Calculations with SevenNet-0, carried out in SevenNet 0.13.0 for one candidate after another, are used to find which of 12 crystals of space group Amm2 that contain fluorine has a lattice parameter b of 6.59 Å within 0.10 Å. For every candidate the mean atomic mass is known in advance. The values are given below.

```
candidate   mean atomic mass (u)
Nb2SbO7F                    39.9
Sr3CaHF7                    36.4
BaSrPb2HF7                  64.4
NbSe2F                      67.5
BaSr3HF7                    44.5
NbS2F                       44.0
Mg3CdH6F2                   19.1
NbO2F                       36.0
Sr3MgHF7                    35.1
BaPb3HF7                    74.4
Sr3ZnHF7                    38.5
CsPbF3                      79.4
```

In the search that follows, one guide is the trend seen earlier for crystals of space group Amm2 that contain fluorine: where the mean atomic mass is higher, the lattice parameter b is mostly larger as well.

Calculated first, NbSe2F has a lattice parameter b of 10.00 Å.

Above the target as it is, this result calls for a crystal with a lower mean atomic mass. The choice falls on Mg3CdH6F2, with 19.1 u, which gives 6.67 Å.

The crystal sought is therefore this one, found within the tolerance of the target after two runs.